For GaN (zinc blende), the question is which strain along [111] under uniaxial stress gives a band gap of 2.91 eV within 0.01 eV. It is answered with mBJ calculations, run in VASP. All structures used here had first been relaxed with PBEsol. Runs are possible at 0, +0.5, +1 and +1.5 %, and not at any setting in between.

A first run is made at +1.5 %. It gives 2.82 eV. A result below the target from the first run, made at an extreme setting, leaves only one side of the range to explore. The search therefore moves to +0.5 %, where the value is 2.88 eV. The last two results, joined by a straight line, reach the target at about 0.00 %. A run at 0 %, the nearest setting, gives 2.91 eV. This is close enough to the target to fall within the tolerance, and the search finishes with three runs.